Which of 8 crystals that contain gallium has a formation energy of -0.460 eV/atom, within 0.070 eV/atom? The formation energy is calculated with MACE-MPA-0 in MACE 0.3.16, one candidate at a time.

For every candidate, the mean atomic mass is known in advance:

```json
[
  {"candidate": "Ga2O3", "structure": "C2/m", "mean atomic mass (u)": 37.5},
  {"candidate": "GaAuGeTe2Se2", "structure": "C2", "mean atomic mass (u)": 107.5},
  {"candidate": "GaOs2P", "structure": "P2_1", "mean atomic mass (u)": 120.3},
  {"candidate": "Al2Ga2Sb3P", "structure": "Pm", "mean atomic mass (u)": 73.7},
  {"candidate": "AlGaSiO5", "structure": "Pc", "mean atomic mass (u)": 25.6},
  {"candidate": "YGaN2", "structure": "R-3m", "mean atomic mass (u)": 46.7},
  {"candidate": "AlGa2In2N5", "structure": "Imm2", "mean atomic mass (u)": 46.6},
  {"candidate": "SrGa4", "structure": "I4/mmm", "mean atomic mass (u)": 73.3}
]
```

For crystals that contain gallium, earlier results indicate that the formation energy is mostly higher where the mean atomic mass is higher, which informs the choice of candidate.

For the first candidate, GaAuGeTe2Se2, the result is -0.254 eV/atom.

Too high. Next comes SrGa4, whose mean atomic mass is lower at 73.3 u, and it gives -0.432 eV/atom.

That value lies within the tolerance, and the search among crystals ends here after two runs.